Search over biaxial strain in the (001) plane for MnPS3 (C2/m). Target mean nearest-neighbour distance: 2.164 Å within 0.001 Å. Each run is a rev-vdW-DF2 calculation in VASP 6.6.1. The available settings are 0, +0.8, +1.6 and +2.4 %. No others can be run.

Run 1, at +1.6 %: 2.160 Å. Current value: too low. Since stretching a crystal usually moves its atoms apart, the search moves toward +2.4 %. The run at +2.4 % gives 2.165 Å. The value is within the tolerance. The target was 2.164 Å. Runs made: two runs. By interpolation, the setting for exactly 2.164 Å is about +2.240 %.